The aim here is to find the share of Si replaced by Ge at which VCoSi (half-Heusler) has a volume per atom of 13.459 Å³, give or take 0.040 Å³. Each run uses SevenNet-l3i5 in SevenNet. The available settings are limited to 0, 25, 50, 75 and 100 %.

The search opens with a run at 100 %. The result is 14.179 Å³. Run one used an extreme setting, and its value was too high. That leaves settings on one side only, and 75 % comes next, giving 13.980 Å³.

The last two runs, joined by a straight line, suggest about 10 %. At 0 %, the nearest setting on offer, the result is 13.473 Å³. This is close enough to 13.459 Å³, and the search ends.

Here are all the runs from above, in the order they were carried out.

```
share replaced (%)  volume per atom (Å³)
100                               14.179
75                                13.980
0                                 13.473
```